Among 13 crystals that contain gallium, we look for one whose band gap comes to 3.881 eV, with a tolerance of 0.090 eV. We compute the band gap candidate by candidate, using r2SCAN+D3(BJ) in GPAW. The calculations use crystal structures that we relax beforehand with PBEsol. We already know the mean atomic mass of all candidates, as the following table shows.

\begin{tabular}{lrr}
\hline
candidate & structure & mean atomic mass (u) \\
\hline
GaInSb2 & R3m & 107 \\
SrGa4 & I4/mmm & 73 \\
Al2GaAs2P & P3m1 & 51 \\
LaGa2 & P6/mmm & 93 \\
AlGa3SbAs3 & Pmm2 & 73 \\
Ga2SbAs & P-4m2 & 84 \\
GaSb & zinc blende & 96 \\
AlGaBi2 & P3m1 & 129 \\
GaBP2 & P3m1 & 36 \\
GaP & wurtzite & 50 \\
Al4GaN5 & Imm2 & 25 \\
GaSbAsP & P3m1 & 74 \\
Ga2HgS4 & I-4 & 67 \\
\hline
\end{tabular}

For crystals that contain gallium, earlier results link a higher mean atomic mass to a smaller band gap in most cases, and this guides the choice.

We start with GaBP2, whose band gap comes out at 0.541 eV. To raise the result, we look for a crystal with a lower mean atomic mass. Al4GaN5, at 25 u, gives 3.818 eV. That is close enough to 3.881 eV, and the search ends with this crystal.